### Finding a given maximum zone-centre phonon frequency without LO shift among crystals of three elements

The question is which of 11 crystals of three elements has a maximum zone-centre phonon frequency without LO shift of 981.3 cm⁻¹, within 30.0 cm⁻¹. The maximum zone-centre phonon frequency without LO shift is calculated with PBE in the unnamed code, one candidate at a time.

The volume per atom for each candidate, from earlier calculations:

| candidate | structure | volume per atom (Å³) |
|---|---|---|
| Nb3Cr2N5 | C2/m | 10.102 |
| YGa3N4 | Cm | 13.371 |
| AlBiO3 | R3c | 11.448 |
| NbV3C4 | Pm-3m | 9.656 |
| InPt5Pb | P4/mmm | 18.599 |
| CaBe3O4 | Amm2 | 9.795 |
| Mg2SnO4 | spinel | 11.646 |
| ScBN2 | P3m1 | 10.077 |
| CeTeO | half-Heusler | 25.545 |
| Mn2AlO4 | I4_1/amd | 10.609 |
| TaNbC | P-3m1 | 14.076 |

In earlier results for crystals of three elements, the maximum zone-centre phonon frequency without LO shift was mostly lower where the volume per atom was larger. I took this as the guide for the search.

1. Mn2AlO4 comes first. The calculation gives 675.1 cm⁻¹.
2. Below the target. CaBe3O4 has a smaller volume per atom, 9.795 Å³, and gives 979.4 cm⁻¹.

This is the crystal in question. The search is finished after two runs.